At which share of Cl replaced by F does the transverse speed of sound of KCl (rock salt) reach 2.41 km/s, within 0.03 km/s? We answer this with PET-OMAD-S calculations in UPET 0.3.1. Keep in mind that runs can be done at 0, 25, 75 and 100 % and nowhere in between.

Start with 75 %: the result is 2.49 km/s.

This is above the target, but one point does not give a direction. A second run at 0 % gives 2.19 km/s.

The target lies between the results at 0 % and 75 %, so we try 25 %, which lies between them. It gives 2.32 km/s.

The target 2.41 km/s falls between the results of the neighbouring settings 25 % and 75 %. Both are outside the tolerance, so no setting succeeds. The nearest is 75 % with 2.49 km/s, and a line through both results crosses the target at roughly 51 %.